## Setting the minimum direct gap of ZrSO (P4/nmm) by adjusting the thickness of a film with (100) faces

Which thickness of a film with (100) faces brings the minimum direct gap of ZrSO (P4/nmm) to 1.103 eV, within 0.060 eV? PBE calculations in Quantum ESPRESSO give the answer. Settings are limited to 3.6, 9, 14.4 and 19.9 Å.

The first run, at 9 Å, gives 1.600 eV. That is too high, and one run does not show which way to go, so a second run follows at 3.6 Å: 2.251 eV. The last step moved away from the target, so the search turns to 14.4 Å, on the other side. It gives 1.295 eV. The step helped but was too small, so 19.9 Å is tried next and gives 1.098 eV. That meets the target: at 19.9 Å, the result is 1.098 eV, after four runs.

In order of execution, the runs described above were:

| thickness (Å) | minimum direct gap (eV) |
|---|---|
| 9 | 1.600 |
| 3.6 | 2.251 |
| 14.4 | 1.295 |
| 19.9 | 1.098 |